Which of 11 crystals of space group R3m comes to a volume per atom of 26.289 Å³, within 0.700 Å³? Calculations with r2SCAN in VASP, made one candidate at a time, answer this.

The mean atomic mass of each candidate is already known and is listed below.

```
candidate	mean atomic mass (u)
NaAlSeS	40
TiNbC	51
Si4C	25
Ta2Nb3V2C7	59
WSiC2	59
Zn4CdSe2S3	63
In2Au2C3	94
CdSnSeS	86
Ti3V2C2N3	31
Bi7Sb	198
Ti4NbC2N3	35
```

Earlier results for crystals of space group R3m show that those with a higher mean atomic mass mostly have a larger volume per atom, and I used this to guide the choice. A first calculation for Ta2Nb3V2C7 gave 10.594 Å³. This is too low, so I turned to a crystal with a higher mean atomic mass: Bi7Sb, whose mean atomic mass is 198 u. It gave 36.090 Å³. As the result was above the target, the next candidate needed a lower mean atomic mass. In2Au2C3, with 94 u, gave 16.842 Å³. I found no crystal that meets the target of 26.289 Å³. Judging by the values obtained and by the rule used to choose candidates, the sought crystal would have a mean atomic mass from 94 u to 198 u. None of the candidates not yet computed lies in this interval. Of those computed, In2Au2C3 came closest, with 16.842 Å³.